**Setting the mean nearest-neighbour distance of Al5GaAs6 (Pmm2) by biaxial strain in the (001) plane**

This search uses LDA in GPAW 26.7.0 to find out at which biaxial strain in the (001) plane the mean nearest-neighbour distance of Al5GaAs6 (Pmm2) comes to 2.4578 Å, within 0.0010 Å. Runs can be done only at -1.2, 0, +1.2 and +2.4 %, and at no other settings.

Run one is at 0 % and comes out at 2.4393 Å. The current value is too low. It is known that stretching a crystal usually moves its atoms apart, so +1.2 % is the sensible next setting. It gives 2.4488 Å. Drawing a straight line through the last two results puts the target near +2.3 %. We run the nearest available setting, +2.4 %, and get 2.4583 Å. That falls within tolerance, which finishes the search in three runs.